At which pressure does the volume per atom of NaV2O5 (Pmmn) come to 11.221 Å³, within 0.100 Å³? This was answered with PBEsol calculations in VASP 6.6.1. Runs were possible only at 0, 3, 6 and 12 GPa.

Run 1 was made at 0 GPa and gave 12.233 Å³.

It is known that pressure lowers the volume per atom. Because the current value was too high, 3 GPa was chosen next. It gave 11.289 Å³. This was close enough to 11.221 Å³ to end the search. In total it took two runs.